Objective: identify which of 11 crystals that contain germanium has a mean nearest-neighbour distance of 1.767 Å, within 0.030 Å. The mean nearest-neighbour distance is calculated for one candidate at a time with PBEsol in VASP 6.6.1. The following table gives the mean atomic mass of every candidate, which is available in advance.

| candidate | mean atomic mass (u) |
|---|---|
| PdRuGe (P6_3/mmc) | 93 |
| Na2Ga2Si3GeO12 (P1) | 27 |
| Zn2GePbO6 (R3) | 51 |
| CuAg3Ge2S6 (P1) | 60 |
| Pt4SiGe (P-6m2) | 147 |
| LaCrGe3 (P6_3/mmc) | 82 |
| CaGe2Sn (P4/mmm) | 76 |
| HfSiGeN4 (Cm) | 48 |
| Sc2GaAuGe2 (Pmm2) | 84 |
| Ge3Pb4C (Amm2) | 132 |
| Li2Ge2O5 (Ccc2) | 27 |

The choice is guided by earlier results for crystals that contain germanium: in these, the mean nearest-neighbour distance is mostly larger where the mean atomic mass is higher.

Run 1, CaGe2Sn: 3.098 Å. To lower the result, Na2Ga2Si3GeO12 is chosen, whose mean atomic mass is lower (27 u). Its value is 1.749 Å. The search is complete: the crystal sought has been identified after two runs.